## Finding the strain along [001] under uniaxial stress that gives Ni3PtSi3Ge (Pm) a target transverse strain

This search asks at which strain along [001] under uniaxial stress the transverse strain of Ni3PtSi3Ge (Pm) reaches −0.74 %, within 0.09 %. r2SCAN calculations in the unnamed code answer it. For this question, the data set offers runs at -3, -1.5, +1.5 and +3 % and nowhere else.

At +3 %, the first calculation yields −0.93 %.

Because the value is too low and a crystal that is stretched in one direction usually shrinks across it, the search chooses −1.5 % next. That run returns 0.47 %.

Runs at −1.5 % and +3 % lie on either side of the target. The next run, at +1.5 % between them, returns −0.46 %.

Between +1.5 % and +3 % the result passes the target of −0.74 %, but both values stay outside the tolerance and no further setting is available. The best result is −0.93 %, at +3 %. A straight line through the two results reaches the target at about +2.4 %.